At which share of C replaced by Ge does the Debye temperature of SiC (zinc blende) reach 1146 K, within 30 K? This section answers the question with PBEsol calculations in VASP 6.6.1. Calculations are available only at 0, 25, 75 and 100 %.

Beginning at 100 %, the calculation returns 455 K. A value that is too low at the extreme setting of the range leaves only one direction open. The search continued with 75 % and obtained 510 K. This moved toward the target without reaching it. Continuing in the same direction to 25 % gives 766 K. The last step went in the right direction but not far enough, so the next run is made further on, at 0 %. It gives 1147 K. This lies within the tolerance, and the search ends after four runs.

All runs described in this section are collected in the following table, in the order in which they were performed.

| share replaced (%) | elastic Debye temperature (K) |
|---|---|
| 100 | 455 |
| 75 | 510 |
| 25 | 766 |
| 0 | 1147 |